Target volume per atom for CsLuC2O6 (C2/c): a scan over pressure

At which pressure does CsLuC2O6 (C2/c) have a volume per atom of 11.4 Å³, to within 0.2 Å³? We address this with PBEsol calculations in VASP. Calculations could be carried out at 0, 5, 10 and 20 GPa and at no other settings.

We begin at 10 GPa. The result is 12.0 Å³. The value obtained so far is too high. Since pressure lowers the volume per atom, the search moves to 20 GPa. This run gives 11.1 Å³. No setting meets the target of 11.4 Å³. The neighbouring settings 10 GPa and 20 GPa give results on either side of it, but neither lies within the tolerance. The closer of the two is 20 GPa, with 11.1 Å³. A straight line between the two results reaches the target at about 16.7 GPa.